# Solution: choosing one of the crystals of space group F-43m that contain platinum by its linear thermal expansion coefficient at 300 K

Question: which of these 9 crystals of space group F-43m that contain platinum reaches a linear thermal expansion coefficient at 300 K of 9.71 ×10⁻⁶/K, within 0.10 ×10⁻⁶/K? I answer it by calculating candidates one by one with PBEsol in VASP. Here is the bulk modulus of each candidate as known from earlier calculations.

```
candidate  bulk modulus (GPa)
Li2GaPt                    93
Li2PtSb                    90
LiMgPtSn                   98
LiAgPtSn                  115
Li2AlPt                    92
Li2InPt                    82
LiZnPtSn                  109
TiAlCuPt                  180
Be5Pt                     174
```

Among crystals of space group F-43m that contain platinum, a higher bulk modulus has mostly gone with a smaller linear thermal expansion coefficient at 300 K in earlier results, and this guides my choice.

I start with Li2InPt, whose linear thermal expansion coefficient at 300 K comes out as 15.28 ×10⁻⁶/K.

The result is above the target. Next I try Be5Pt, whose bulk modulus is higher (174 GPa), and obtain 9.76 ×10⁻⁶/K.

This crystal is the answer, and I need no further candidates.